Finding the strain along [0001] under uniaxial stress that gives CaLa2HfZn4 (R-3m) the wanted volume per atom

Question: which strain along [0001] under uniaxial stress brings the volume per atom of CaLa2HfZn4 (R-3m) to 23.669 Å³, within 0.020 Å³? We use PBE calculations in SIESTA to find out. Only the settings -1, 0, +1 and +2 % can be used for the runs.

At 0 %, the first run gives 23.547 Å³.

The current value is too low. Because stretching a crystal usually gives it more volume, the next setting is +1 %. This run gives 23.675 Å³. The result is within the tolerance. The search is done.